Picking a crystal with a set longitudinal speed of sound from crystals that contain arsenic

Which of these 14 crystals that contain arsenic has a longitudinal speed of sound of 9.418 km/s, give or take 0.200 km/s? One candidate at a time, PBE calculations in VASP 6.6.1 answer that. The table lists the known mean atomic mass for each candidate.

```
candidate,mean atomic mass (u)
GaInSbAs (Pmm2),95
Sb7As (R3m),116
B6As2PN3 (P31m),24
Ta2AsP (Pc),117
B4AsPN2 (P3m1),22
Al2SbAs (P-4m2),63
Al4SbAs2P (R3m),51
Al5GaAs5P (Pmm2),51
LaScAs2O8 (I-4m2),38
Li4Zn4As3P (P-43m),45
Sn4As3P (Pm-3m),91
AlGaIn2As4 (P-4m2),78
In4AsN3 (P-43m),72
Ca6AsPCl6 (P4/mmm),40
```

For crystals that contain arsenic, earlier results suggest that a higher mean atomic mass usually comes with a lower longitudinal speed of sound, so the choice follows that trend. I began with Al5GaAs5P and got a longitudinal speed of sound of 5.818 km/s. Too low. Moving to a lower mean atomic mass, the next candidate is B6As2PN3 at 24 u, giving 9.401 km/s. Close enough: this is the crystal that was wanted.